At which share of N replaced by As does the Debye temperature of InN (zinc blende) come to 237.26 K, within 6.00 K? The following runs with PET-OMAD-S in UPET settle this. The workflow can run calculations only at 0, 25, 50, 75 and 100 %.

The first run, at 25 %, gives 289.84 K.

Since the result is too high and a single point says nothing about the direction, we add a run at 0 %, which gives 366.16 K.

A linear estimate based on the last two runs points to about 42 %. At 50 %, the closest setting available, we obtain 278.13 K.

The linear estimate from the last two runs is about 73 %, so the next run is at 75 %, the nearest available setting. It gives 254.29 K.

From a straight line through the last two points, the target should lie near 93 %. The nearest setting we can use is 100 %, and it gives 236.92 K.

This meets the target within the tolerance, and the search is complete after five runs.